**A search for a target band gap of ZrAl2O5 (Cmcm) by adjusting the biaxial strain in the (001) plane**

For ZrAl2O5 (Cmcm), the biaxial strain in the (001) plane is varied until the band gap reaches 4.81 eV within 0.01 eV, with each run calculated by rev-vdW-DF2 in CP2K. The calculations used crystal structures that had been relaxed beforehand with r2SCAN. At settings other than 0, +1, +2 and +3 %, no runs could be done.

We start at 0 %, which gives 4.85 eV. With the first run at the limit of the range and its value too high, only the settings on the far side were left to try. +1 % came next and gave 4.81 eV. This is within the tolerance, so the search ended after two runs.